Searching films with (110) faces that contain ruthenium for a given work function

Problem: from 10 films with (110) faces that contain ruthenium, find a crystal with a work function of 4.30 eV (tolerance 0.03 eV). The work function is computed with PBE in GPAW for one candidate at a time.

For each candidate, the table lists the mean nearest-neighbour distance obtained in earlier calculations.

| candidate | crystal structure | film | mean nearest-neighbour distance (Å) |
|---|---|---|---|
| ScRu(110) | – | 9 Å, Sc at the surface | 2.7202 |
| Hf2NiRu(110) | Heusler | 9.1 Å | 2.6929 |
| YRuBi(110) | half-Heusler | 9.4 Å | 2.7289 |
| FeRu(110) | CsCl type | 8.4 Å | 2.5334 |
| Co2RhRu(110) | P4/mmm | 3.7 Å | 2.4569 |
| Ru(110) | – | 9 Å, Ru at the surface | 2.5865 |
| Ni2Ru5(110) | – | 9 Å, Ni at the surface | 2.5400 |
| NiCuRu(110) | I4mm | 9.1 Å | 2.4896 |
| TiAlAgRu(110) | F-43m | 4.4 Å | 2.5135 |
| Fe2NiRu(110) | – | 8 Å, Ni at the surface | 2.4843 |

For films with (110) faces that contain ruthenium, earlier results suggest that a larger mean nearest-neighbour distance usually comes with a smaller work function, so the choice follows that trend.

The first candidate is NiCuRu(110). Its work function comes out as 4.71 eV. This is too high, so a crystal with a larger mean nearest-neighbour distance is taken next: Ru(110), with 2.5865 Å. It gives 4.32 eV. This crystal is the one sought, and the search ends.